My question here is which of 8 crystals that contain sulfur reaches an effective electron mass of 0.461 mₑ, with a tolerance of 0.010 mₑ. I answered it by calculating candidates one after another with PBE in PySCF. The geometries come from an earlier relaxation with r2SCAN.

From earlier calculations, the band gap of each candidate is already known. I list these values in the following table.

```
candidate     structure  band gap (eV)
CsLi3S2           P-3m1           2.67
SnPb2Te2S            Cm           0.38
HfSnSO2          P4/mmm           0.75
SrS           rock salt           2.85
PbS           rock salt           0.30
Pb3SeS2          I4/mmm           0.38
Au3AsS3             R3m           0.36
Sn2Pb4Te4SeS         Cm           0.43
```

For crystals that contain sulfur, previous results indicate that the effective electron mass is mostly larger when the band gap is larger. This tells me which candidate to take next.

For HfSnSO2, the first candidate, I obtain 0.131 mₑ. Too low. The next choice is therefore SrS, with a larger band gap of 2.85 eV. Its result is 0.455 mₑ. I stop here, since this crystal meets the target of 0.461 mₑ.